# Finding the pressure that gives Nb2SnO6 (P-3m1) a chosen band gap

Our goal: tune the pressure until the band gap of Nb2SnO6 (P-3m1) comes to 1.540 eV, to within 0.020 eV. Each run is a GLLB-SC calculation done in GPAW. These calculations use structures that were relaxed with a different method, r2SCAN. The settings we can run are 0, 2, 4 and 6 GPa, and those are the only ones available to us.

At 0 GPa, our first calculation comes out at 1.877 eV.

Starting at the edge of the available settings gave a value above what we want. Nothing lies past that edge, so the search can only continue inward, with 2 GPa. That run gives 1.711 eV.

A straight line through the two most recent points crosses the target at about 4.1 GPa. Running at the nearest setting, 4 GPa, gives 1.553 eV.

This is close enough to 1.540 eV, and we can stop after three runs.

For reference, the table collects all of those runs in sequence.

| pressure (GPa) | band gap (eV) |
|---|---|
| 0 | 1.877 |
| 2 | 1.711 |
| 4 | 1.553 |